## Adjustment of pressure toward a set volume per atom for PH2SeC8F3 (P-1)

The aim was to find the pressure at which the volume per atom of PH2SeC8F3 (P-1) reached 11.97 Å³, within 0.10 Å³. Calculations with HSE06+D3 in VASP were used. Runs were possible only at 0, 1.5, 3 and 6 GPa.

A first calculation at 3 GPa returned 11.25 Å³. The value so far was too low. Since pressure lowers the volume per atom, the next run used 1.5 GPa, which gave 11.92 Å³. The result fell inside the tolerance, so no further runs were made. The search took two runs.